This search covers 10 crystals that contain zinc. The target formation energy is -2.1217 eV/atom, within 0.0700 eV/atom. Candidates are calculated one after the other with AM05 in SIESTA 5.4.2.

The mean atomic mass is already known for each candidate:

```
candidate   structure  mean atomic mass (u)
Mg3ZnSi2O8       R-3m                  23.0
Zn3Cd2O5         Imm2                  50.1
Zn3Te2Se        P-3m1                  88.4
Zn5TeS4         I-4m2                  58.3
LuYZn17           R3m                  72.4
ZnCdSe2         P-4m2                  83.9
ZnCdTe2        P6_3mc                 108.2
ZnCd3Te3Se        R3m                 108.0
ZnCdSeS           R3m                  72.2
ZnCdSe2           R3m                  83.9
```

Earlier results for crystals that contain zinc show a trend. Those with a higher mean atomic mass mostly have a higher formation energy. This guides the choice of candidates. Run 1 is for ZnCdSe2 (P-4m2). It gives -0.5663 eV/atom. Above the target. Next candidate: Mg3ZnSi2O8, with a lower mean atomic mass of 23.0 u. Result: -2.5519 eV/atom. This is too low. The next choice is Zn3Cd2O5, whose mean atomic mass is higher, at 50.1 u. It gives -1.2597 eV/atom. Status after three runs: no crystal found. The wanted mean atomic mass lies between 23.0 u and 50.1 u, according to the data and the search rule. No candidate left to try has a mean atomic mass in this window. The closest result came from Mg3ZnSi2O8 (-2.5519 eV/atom).